The aim is to find the shear strain between [0001] and [1-100] at which GaInO3 (R32) has a mean nearest-neighbour distance of 2.0510 Å (within 0.0010 Å), using PBE calculations carried out with VASP. Runs are restricted to 0, +1.5, +3 and +4.5 %.

Starting at 0 %, the calculation yields 2.0577 Å.

The first run was made at one end of the available range, and its result was too high. Only settings on one side of it therefore remain, and the next run uses +3 %, which gives 2.0452 Å.

Joining the last two runs by a straight line gives an estimate of about +1.6 %, and the closest setting that can be used, +1.5 %, gives 2.0515 Å.

With this value inside the tolerance, the search is complete.